For V7Ru (I4/mmm), the strain along [001] under uniaxial stress required to bring the density of states near the Fermi level to 1.001 states/eV per atom, within 0.007 states/eV per atom, was established by a series of PBEsol calculations with the unnamed plane-wave code. The search is limited to the values -4.5, -3, -1.5 and 0 %, at which calculations can be performed.

The first calculation, performed at 0 %, yielded 1.084 states/eV per atom. The first run sat at the edge of the available settings and exceeded the target. The search therefore moved inward to -1.5 %, where the result was 1.054 states/eV per atom. Linear estimation from the last two runs gives approximately -4.2 %. The calculation was therefore performed at -4.5 %, the nearest setting available, and gave 0.954 states/eV per atom. From a straight line through the two most recent points, the target is expected at about -3.1 %. The run at -3 %, the nearest available setting, yielded 1.004 states/eV per atom. Agreement within the tolerance was thereby reached after four runs, and the search was ended.